### Tuning the Young's modulus of AlPt (P2_13) by pressure

The question is at which pressure the Young's modulus of AlPt (P2_13) reaches 224 GPa, within 1 GPa. We answer it with PBEsol calculations in VASP 6.6.1. For this question, the choice is limited to 0, 2.5, 5 and 7.5 GPa, since those are the only settings at which runs are possible.

We start at 0 GPa. This gives 215 GPa. Starting from an extreme setting, the first result was too low. Settings on that side are exhausted by definition, so we move inward to 5 GPa. The result there is 234 GPa. Fitting a straight line to the last two runs gives about 2.4 GPa. The nearest available setting, 2.5 GPa, yields 225 GPa. This run, at 2.5 GPa, gives 225 GPa and meets the target. We stop here after three runs.